**Tuning the maximum zone-centre phonon frequency without LO shift of ScInO3 (R3c) by biaxial strain in the (10-10) plane**

We look for the biaxial strain in the (10-10) plane at which the maximum zone-centre phonon frequency without LO shift of ScInO3 (R3c) reaches 624.34 cm⁻¹, within 0.80 cm⁻¹, using PBEsol in the unnamed plane-wave code. Any run has to use one of -1, -0.5, 0, +0.5 and +1 %.

The first run, at +0.5 %, gives 620.04 cm⁻¹.

That is too low, and one run does not show which way to go, so a second run follows at +1 %. It gives 616.00 cm⁻¹.

From a straight line through the two latest results, the target should lie near −0.03 %. The closest setting, 0 %, gives 624.17 cm⁻¹.

The target of 624.34 cm⁻¹ is thus met within the tolerance after three runs.